Target: ionisation energy of 4.193 eV, tolerance 0.100 eV, among 11 films with (001) faces. Ionisation energy is computed per candidate, using PBE in VASP.

For each candidate, band gap is already known from earlier calculations:

| candidate | crystal structure | film | band gap (eV) |
|---|---|---|---|
| PbCO3(001) | Pnma | 17.1 Å | 3.24 |
| LuN(001) | rock salt | 7.1 Å | 0.41 |
| MgC2(001) | I4/mmm | 8.4 Å | 2.70 |
| HfO2(001) | P2_1/c | 13.2 Å | 3.79 |
| Hf3W2O10(001) | – | 8 Å, W at the surface | 0.35 |
| BaAgO2(001) | – | 9 Å, Ba at the surface | 0.87 |
| MgO(001) | Pm-3n | 6.6 Å | 0.39 |
| ZnWO4(001) | P2/c | 7.5 Å | 2.74 |
| TiO2(001) | P2_1/c | 5.0 Å | 2.81 |
| CdSe2(001) | Pa-3 | 10.1 Å | 0.62 |
| Rb2K3F5(001) | – | 14 Å, Rb at the surface | 4.71 |

Earlier results on films with (001) faces show a trend: where band gap is larger, ionisation energy is mostly higher. Candidates are chosen with this in mind.

1. The first crystal calculated is HfO2(001), with an ionisation energy of 7.065 eV.
2. The result is above target, so BaAgO2(001), with a smaller band gap of 0.87 eV, is next. It gives 4.210 eV.

Target met. This crystal ends the search after two runs.